Exercise: at which thickness of a film with (010) faces does the electron affinity of Ca2ZrSnS6 (P2_1/c) reach 4.435 eV, within 0.040 eV? We answer this with calculations using PBEsol in Quantum ESPRESSO. The allowed settings are 3.5, 7, 10.5 and 14 Å. We cannot run a calculation at any other setting.

Start with 7 Å. The calculation returns 4.643 eV. Too high. With one point we cannot tell which way to move. So we try 10.5 Å. The result is 5.175 eV. Wrong direction. Next is 3.5 Å, on the other side, which gives 4.437 eV. This value is close enough to the target of 4.435 eV. The search stops here.